# A target Young's modulus among crystals of space group I-4m2

Target: a Young's modulus of 201 GPa, with a tolerance of 6 GPa. Candidates: 11 crystals of space group I-4m2. Each is calculated in turn with SevenNet-0 in SevenNet 0.13.0. The table below lists the mean nearest-neighbour distance for each candidate, taken from earlier calculations.

| candidate | mean nearest-neighbour distance (Å) |
|---|---|
| Ca2CrWO8 | 1.854 |
| ErMnCoSi2 | 2.453 |
| Zn4CdO5 | 2.031 |
| Al3SbAs2 | 2.520 |
| Ti2SiGeO8 | 1.746 |
| HfTiCN | 2.188 |
| Hf2SiSnO8 | 1.853 |
| Al2Ga3Sb2As3 | 2.538 |
| Cu4SiGeO8 | 1.785 |
| Ga2CuPSe2 | 2.405 |
| ZrHfC2O8 | 1.538 |

We choose candidates with one rule in mind: in earlier results for crystals of space group I-4m2, those with a larger mean nearest-neighbour distance mostly had a lower Young's modulus. For Al2Ga3Sb2As3, the first crystal calculated, the Young's modulus is 53 GPa. That's too low, so next is a crystal with a smaller mean nearest-neighbour distance: Ca2CrWO8, at 1.854 Å. It gives 57 GPa. Because the result is too low, ZrHfC2O8 is calculated next. Its mean nearest-neighbour distance of 1.538 Å is smaller, and it yields 199 GPa. The value is within the tolerance, so the search ends with this crystal after three runs.